Density of Ca4Sb2O (I4/mmm) as a function of biaxial strain in the (001) plane

The target is a density of 4.02 g/cm³ for Ca4Sb2O (I4/mmm), within 0.01 g/cm³. To find the biaxial strain in the (001) plane that gives it, runs with PBE+D3(BJ) in CP2K were made. Only the following settings are available for the runs: -0.8, 0, +0.8 and +1.6 %.

At 0 %, the first run gives 3.98 g/cm³.

It is known that stretching a crystal usually lowers its density. As the current value is too low, the next setting is -0.8 %, and it gives 4.02 g/cm³.

The target of 4.02 g/cm³ is met within the tolerance, and no further runs are needed.